Which of 11 crystals that contain oxygen has a density of 8.585 g/cm³, within 0.100 g/cm³? Density is calculated one candidate at a time with PBEsol0 in the unnamed code. Mean atomic mass, already known, for each candidate:

```
candidate,mean atomic mass (u)
HfZn2SnO6 (R3),52.4
BiFeO3 (R3c),62.6
HfO2 (Pca2_1),70.2
Hf3PbO8 (Immm),72.6
Ba2SnO4 (I4/mmm),65.3
PbO2 (rutile),79.7
HfO2 (rutile),70.2
ZnSnO3 (R-3),46.4
HfPbO4 (I4_1md),74.9
HfZnO3 (R-3),58.4
HfPb3O8 (Immm),77.3
```

In earlier results for crystals that contain oxygen, the density is mostly higher when the mean atomic mass is higher. This is used to pick candidates.

1. Beginning with HfO2 (Pca2_1), the result is 10.706 g/cm³.
2. To bring the result down, HfZn2SnO6 was tried, having a lower mean atomic mass of 52.4 u. It gives 7.769 g/cm³.
3. The last two results, joined by a straight line, reach the target at a mean atomic mass of approximately 57.3 u. The next candidate is therefore HfZnO3 (58.4 u), giving 8.589 g/cm³.

That meets the target. The search ends with this crystal after three runs.